We search 14 crystals of space group Pm that contain nitrogen for one with a band gap of 3.00 eV. A deviation of up to 0.20 eV is accepted. Each candidate is calculated in turn with HSE06 in VASP. Before these calculations, the structures were relaxed with another method. That method was PBEsol.

The following table gives one known value per candidate, the mean atomic mass.

```
candidate    mean atomic mass (u)
Zr3Si3N8                    33.57
Y2Al3Ga3N8                  36.25
Si3Ge3N8                    29.59
Ga3BSb2N2                   61.44
La4HN3F2                    63.67
YSc4Al3N8                   28.86
ZnGa6SiN8                   38.99
Ga3BP2N2                    38.74
ScAl2BN4                    20.72
YSc4Al2InN8                 34.35
Si4GeSnN8                   29.70
Ga3BAs2N2                   49.73
ZnAl6SiN8                   22.96
ScGa3In2N6                  47.32
```

Earlier results for crystals of space group Pm that contain nitrogen show a pattern. Those with a higher mean atomic mass mostly have a smaller band gap. This guides our choice among them.

The first candidate is Y2Al3Ga3N8. Its band gap comes out at 3.37 eV.

Since the result is too high, the next candidate has a higher mean atomic mass. It is ZnGa6SiN8, whose mean atomic mass is 38.99 u. The calculation gives 3.08 eV.

This crystal meets the target within the tolerance. No further candidates are needed.